**A target density among crystals of space group P4/mmm that contain oxygen**

We have 13 crystals of space group P4/mmm that contain oxygen. We want one whose density is 7.28 g/cm³, give or take 0.10 g/cm³. Candidates are calculated one by one with SevenNet-0 in SevenNet 0.13.0.

The mean atomic mass is already known for every candidate. It is listed below.

| candidate | mean atomic mass (u) |
|---|---|
| HfPbSO2 | 89.95 |
| ZnCdO2 | 52.45 |
| HfTaPb2O6 | 86.98 |
| Ba2HfPbO6 | 75.63 |
| KLaCd2O4 | 58.35 |
| Ca2GaAuO4 | 51.36 |
| Ba2InAgO4 | 70.17 |
| LaTiTeO2 | 69.28 |
| BaZr2SnO6 | 53.45 |
| Ce2InRuO6 | 59.21 |
| Ba3Zr2TiO9 | 52.42 |
| LiZr2BiO6 | 49.44 |
| Sr2RuPbO6 | 57.95 |

In crystals of space group P4/mmm that contain oxygen, mean atomic mass and density mostly move together. Those with a higher mean atomic mass tend to have a higher density. We choose with this in mind.

HfTaPb2O6 comes first. Its density is 10.29 g/cm³. The result is above the target. We move to Sr2RuPbO6, with a lower mean atomic mass of 57.95 u. Its result is 6.60 g/cm³. A straight line through the last two results puts the target at a mean atomic mass of about 63.30 u. Of the candidates left, Ce2InRuO6 comes nearest, at 59.21 u, and it gave 7.34 g/cm³. So this crystal is the one sought. We stop here.